Searching crystals of space group R3m for a target volume per atom

The task is to find which of 13 crystals of space group R3m has a volume per atom of 9.087 Å³, to within 1.000 Å³. We work through the candidates one by one. The calculations use SevenNet-l3i5 in SevenNet 0.13.0.

The table below gives the known mean atomic mass of every candidate.

| candidate | mean atomic mass (u) |
|---|---|
| NiCu2Ag3Bi2 | 115.92 |
| InTlP2 | 95.29 |
| Zn5Pb2SeS6 | 72.33 |
| Nb2AlCo7Mo3 | 70.24 |
| Ti3TaCo8 | 66.33 |
| Mo4SeS7 | 57.27 |
| AlInTeC | 70.35 |
| Ti3NbCo8 | 59.00 |
| AlIn4N5 | 55.63 |
| SnPb3 | 185.08 |
| Mg2ZnCuO4 | 30.19 |
| Cs2TiI3Br3 | 103.79 |
| CsLiTa2O6 | 59.77 |

For crystals of space group R3m, earlier results show that the mean atomic mass and the volume per atom mostly rise together. So a higher mean atomic mass points to a larger volume per atom. I chose candidates with this in mind.

We start with Nb2AlCo7Mo3. The result is 12.942 Å³.

The result is above the target. The next candidate should have a lower mean atomic mass. We choose AlIn4N5, at 55.63 u. It gives 15.009 Å³.

For AlIn4N5, the result went the wrong way. The rule of thumb does not hold here. The mean atomic mass alone does not decide the result. The search goes on. Since the result is too high, we look for a lower mean atomic mass. Mg2ZnCuO4 has 30.19 u. Its result is 9.770 Å³.

It meets the target within the tolerance. The search needed three runs to find this crystal.